For TlAg3Se2 (C2/m), we seek the biaxial strain in the (001) plane giving a volume per atom of 24.54 Å³, with a tolerance of 0.01 Å³, from PBE calculations carried out in VASP. Calculations are available only at -2.4, -1.6, -0.8 and 0 %.

The calculation at −2.4 %, the starting point, gives 24.37 Å³.

The value so far is too low. Since stretching a crystal usually gives it more volume, the next run used −0.8 %, which gave 24.54 Å³. This meets the target: at −0.8 %, the value is 24.54 Å³.